**A prescribed volume per atom for SiGe2Sn (R3m) and the strain along [0001] under uniaxial stress required to reach it**

For SiGe2Sn (R3m), the strain along [0001] under uniaxial stress is sought at which the volume per atom amounts to 25.18 Å³, with a tolerance of 0.02 Å³. Calculations with revTPSS in VASP 6.6.1 serve to find it. The settings open to calculation are restricted to -1.6, -0.8, 0, +0.8 and +1.6 %.

The search is begun at 0 %, where 25.08 Å³ is obtained.

The value obtained so far is too low. Since stretching a crystal usually gives it more volume, the next run is made at +1.6 %, which gives 25.31 Å³.

A linear estimate from the last two runs places the target at about +0.70 %. The run is therefore made at +0.8 %, the nearest available setting, and yields 25.19 Å³.

With this result the target of 25.18 Å³ is reached within the tolerance, and the search is ended.